The task is to find the biaxial strain in the (0001) plane that brings the volume per atom of NbCrW2N4 (P3m1) to 9.657 Å³, within 0.030 Å³. Each run is a calculation with PBEsol in the unnamed plane-wave code. Only the settings -2, -1, 0, +1 and +2 % are available for the calculations.

The first run is at +1 %. It gives 9.797 Å³. We have a value that is too high. It is known that stretching a crystal usually gives it more volume. That points the search toward 0 %. With 0 % we obtain 9.653 Å³. This lies within the tolerance, so we are done.